# Which of the crystals that contain gallium has the formation energy we want

Which of these 15 crystals that contain gallium has a formation energy of -1.52 eV/atom, give or take 0.05 eV/atom? We go through them one by one, computing the formation energy with PET-MAD-S 1.6 in UPET 0.3.1.

The earlier calculations give us the mean nearest-neighbour distance of every candidate, as the table shows:

```
candidate	structure	mean nearest-neighbour distance (Å)
Ga3In3Sb2As4	Cm	2.55
Ga4SbAs2P	P3m1	2.45
GaInSbP	I2_12_12_1	2.51
Ga2GeTe4	I-4m2	2.74
AlGa2As2N	I-4m2	2.25
GaSi11	Cm	2.47
Sc3AlGa2N6	P3m1	1.98
Ga2In3N5	Imm2	2.02
ScAl4GaN6	Cm	1.91
GaTe	I4/mcm	2.83
GaSbAsP	Pm	2.47
Al2GaInBP5	R3m	2.27
Ga3AlAs4	Amm2	2.46
Al2Ga3Sb3As2	Imm2	2.53
AlGa2InBi2As2	Pm	2.55
```

Earlier results for crystals that contain gallium show that a larger mean nearest-neighbour distance mostly goes with a higher formation energy, and we use that to pick the next candidate. We start with AlGa2As2N, and its formation energy comes out as -0.29 eV/atom. The value lies above the target. A crystal with a smaller mean nearest-neighbour distance should help, so Sc3AlGa2N6 (1.98 Å) is next, giving -1.39 eV/atom. Following a straight line through the last two results lands at a mean nearest-neighbour distance near 1.95 Å. ScAl4GaN6, at 1.91 Å, is the nearest remaining match, and it gives -1.49 eV/atom. This is the one we wanted, and the search ends after three runs.